## Searching crystals that contain strontium for a wanted minimum optical phonon frequency

The task is to find, among 10 crystals that contain strontium, one with a minimum optical phonon frequency of 42.77 cm⁻¹ within 3.00 cm⁻¹. Each candidate is calculated in turn with GAM in VASP.

Each candidate's mean atomic mass is listed here:

```
candidate          mean atomic mass (u)
SrCa2Se3 (P-3m1)                     67
SrB2C2 (I4/mcm)                      27
SrRhAs (P6_3/mmc)                    88
Sr2Au2AsP (P-6m2)                   113
SrCa2Te3 (P-3m1)                     92
SrCa2S3 (P-3m1)                      44
SrIrAs (P6_3/mmc)                   118
SrRu2O6 (P-31m)                      43
SrCa2AsN (P4/mmm)                    51
SrCa2SbN (P4/mmm)                    61
```

Guide for the choice: in earlier results for crystals that contain strontium, the minimum optical phonon frequency is mostly lower where the mean atomic mass is higher.

The first candidate is SrCa2Se3, with a minimum optical phonon frequency of 70.31 cm⁻¹.

Too high. Next is SrCa2Te3, chosen for its higher mean atomic mass of 92 u, and it gives 57.60 cm⁻¹.

Since the value is too high, the search moves to a higher mean atomic mass. The choice is Sr2Au2AsP (113 u), which gives 43.24 cm⁻¹.

Since this result meets the target within the tolerance, this crystal is the answer.